Screening of crystals that contain lutetium for a prescribed elastic constant C11

Sought is the crystal among 9 crystals that contain lutetium with an elastic constant C11 of 284.71 GPa, within 9.00 GPa. The elastic constant C11 is calculated one candidate at a time with PBEsol in VASP 6.6.1. The table below lists the volume per atom of every candidate, as obtained in earlier calculations.

| candidate | structure | volume per atom (Å³) |
|---|---|---|
| La2LuYO6 | P3m1 | 14.36 |
| LuAgS2 | R-3m | 19.73 |
| Lu3InC | Pm-3m | 21.03 |
| LuScNi2Sb2 | R3m | 19.03 |
| LuMgNO | P4/mmm | 11.78 |
| KLuTe2 | R-3m | 33.26 |
| LuTeF | R-3m | 22.55 |
| Lu3PbC | Pm-3m | 21.01 |
| LuMg3 | Cu3Au type | 23.90 |

The choice is guided by a trend seen in earlier results for crystals that contain lutetium: as the volume per atom rises, the elastic constant C11 mostly falls.

1. The first candidate is Lu3PbC, with an elastic constant C11 of 201.86 GPa.
2. The result is too low. La2LuYO6, whose volume per atom is smaller at 14.36 Å³, follows and gives 221.72 GPa.
3. Too low. A smaller volume per atom is chosen next, that of LuMgNO (11.78 Å³), which yields 325.58 GPa.

For the target of 284.71 GPa, the search was concluded without a result. It is inferred from the computed values and the search rule that a volume per atom between 11.78 Å³ and 14.36 Å³ would be needed. No untried candidate is found in that window. The closest computed value, 325.58 GPa, belongs to LuMgNO.